### Candidate search for a given electron affinity among films that contain germanium

The question is which of 9 films that contain germanium reaches an electron affinity of 3.1 eV within 0.1 eV. Calculations with PBE in SIESTA address one candidate at a time. The crystal structures were relaxed beforehand with LDA.

Previously calculated band gaps of the candidates are as follows.

```json
[
  {"candidate": "GeSn(11-20)", "crystal structure": "R-3m", "film": "4.3 Å, H-capped", "band gap (eV)": 1.705},
  {"candidate": "Si2Ge5C(11-20)", "crystal structure": "P3m1", "film": "3.8 Å", "band gap (eV)": 0.475},
  {"candidate": "Si2GeSnC2(11-20)", "crystal structure": "P3m1", "film": "3.5 Å", "band gap (eV)": 0.579},
  {"candidate": "Ge2SnTe2Se(11-20)", "crystal structure": "P3m1", "film": "8.3 Å", "band gap (eV)": 0.638},
  {"candidate": "Si3Ge(11-20)", "crystal structure": "P3m1", "film": "3.8 Å, H-capped", "band gap (eV)": 3.008},
  {"candidate": "SiGeSnN4(010)", "crystal structure": "P2_1/m", "film": "7.8 Å", "band gap (eV)": 0.190},
  {"candidate": "Ti2Ni2SiGe(100)", "crystal structure": "Pmn2_1", "film": "3.6 Å", "band gap (eV)": 0.174},
  {"candidate": "Ga2GeTe(11-20)", "crystal structure": "R3m", "film": "4.2 Å", "band gap (eV)": 1.226},
  {"candidate": "Ge3C(11-20)", "crystal structure": "R3m", "film": "3.6 Å", "band gap (eV)": 0.496}
]
```

Among films that contain germanium, a larger band gap mostly goes with a smaller electron affinity, according to earlier results. The search uses this. Ge2SnTe2Se(11-20) is calculated first: 3.9 eV. Above target. Ga2GeTe(11-20), whose band gap is larger at 1.226 eV, gives 3.7 eV. A straight line through the last two results puts the target at a band gap of about 2.990 eV. Nearest among those left: Si3Ge(11-20) (3.008 eV), giving 2.5 eV. That is too low. Next comes a crystal with a smaller band gap: GeSn(11-20), at 1.705 eV. It gives 3.2 eV. This crystal matches the target of 3.1 eV. The search ends after four runs.